## Search among films that contain aluminium for a crystal with the wanted minimum direct gap

Runs with PBEsol in the unnamed plane-wave code are made on 15 films that contain aluminium, one candidate at a time, to find one with a minimum direct gap of 1.1 eV to within 0.1 eV.

The mean nearest-neighbour distance of each candidate is known from earlier calculations:

```
candidate,crystal structure,film,mean nearest-neighbour distance (Å)
Al2GaBSb2As2(010),Cm,8.0 Å,2.31
Al2Ga3InSb6(010),Cm,13.1 Å,2.66
AlInSbAs(11-20),P3m1,6.5 Å,2.54
Al3InBAs5(11-20),R3m,3.9 Å,2.30
AlAsN2O(010),Cc,11.6 Å,1.73
Mg2AlAgS4(100),I-42m,8.5 Å,2.29
Al3GaO6(11-20),R-3,4.9 Å,1.78
AlAgO2(10-10),P6_3/mmc,12.5 Å,1.94
AlInO3(10-10),P6_3/mmc,8.5 Å,1.91
Al3Ga2Sb5(100),C2,14.6 Å,2.67
Al3In2P5(100),Imm2,8.0 Å,2.38
AlGa3PN3(010),Cm,5.0 Å,1.93
AlInSbP(11-20),R3m,10.5 Å,2.51
AlGaInSb2P(110),C222_1,5.7 Å,2.56
AlInAs2(11-20),R3m,12.5 Å,2.49
```

As a guide: in earlier results for films that contain aluminium, a larger mean nearest-neighbour distance usually came with a smaller minimum direct gap.

1. We begin with Mg2AlAgS4(100). Its minimum direct gap is calculated as 1.8 eV.
2. Since that is too high, AlGaInSb2P(110) is run next for its larger mean nearest-neighbour distance (2.56 Å). It gives 0.9 eV.
3. As the result is below the target, the next candidate should have a smaller mean nearest-neighbour distance. AlInAs2(11-20), at 2.49 Å, comes out at 1.1 eV.

This crystal is the one sought, and the search ends.